**A search over biaxial strain in the (0001) plane for a chosen in-plane stress of InAlSb2 (R3m)**

This search concerned the biaxial strain in the (0001) plane needed for InAlSb2 (R3m) to reach an in-plane stress of -0.9 GPa, within 0.2 GPa. The in-plane stress was calculated with PET-OMAD-S, using UPET 0.3.1. Runs could be performed only at -2, -1, +1 and +2 %.

The first value obtained, at +1 %, was 1.0 GPa.

At this stage the result was too high. It is known that more stretching needs more tensile stress, so the search moved to -2 %. There the value was -1.9 GPa.

A straight line through the last two runs reached the target at about -1.0 %. The nearest available setting was -1 %, which gave -0.9 GPa.

The result lay within the tolerance of the target, so the search for -0.9 GPa was complete after three runs.